### Tuning the mean nearest-neighbour distance of SiO2 (P4_2/mnm) by strain along [001] under uniaxial stress

The task is to determine the strain along [001] under uniaxial stress that brings the mean nearest-neighbour distance of SiO2 (P4_2/mnm) to 1.7870 Å, allowing a deviation of 0.0010 Å. Each run is a PBE+D4 calculation in the unnamed plane-wave code. Consider only -1, 0, +1 and +2 %, since runs at any other setting are not possible here.

The first run, at −1 %, gives 1.7593 Å. With the value too low, the next setting is chosen on the side indicated by the fact that stretching a crystal usually moves its atoms apart. This is 0 %, and the result is 1.7684 Å. A linear estimate based on the last two runs gives about +2.0 %. At +2 %, the nearest available setting, the result is 1.7867 Å. Since this agrees with the target 1.7870 Å within the tolerance, the search stops here.